The task is to find the pressure at which GaAg2 (P-62m) has a mean nearest-neighbour distance of 2.664 Å, to within 0.002 Å. Each run uses LDA in CP2K. Runs can only be done at 0, 1.5, 3 and 6 GPa. Nothing in between is available.

A first run at 0 GPa gives a value of 2.683 Å. We know that pressure usually brings the atoms closer together. With the value so far too high, the next setting to try is 3 GPa. It gives 2.665 Å. This lies within the tolerance, and the search ends.